# Required pressure for a given density of states near the Fermi level of Sr2CuI2Cl4 (I4/mmm)

I want to know at what pressure the density of states near the Fermi level of Sr2CuI2Cl4 (I4/mmm) comes to 0.474 states/eV per atom, within 0.010 states/eV per atom, and I determine this from rVV10 calculations run in the unnamed plane-wave code. Runs are available only at 0, 1.5, 3 and 4.5 GPa.

At 1.5 GPa the result is 0.374 states/eV per atom. This is below the target, but one run alone does not show the trend. The second run, at 3 GPa, gives 0.300 states/eV per atom. The straight line through the last two results meets the target at about −0.5 GPa. At 0 GPa, the closest setting, the result is 0.479 states/eV per atom. That meets the target within tolerance. I ended the search after three runs.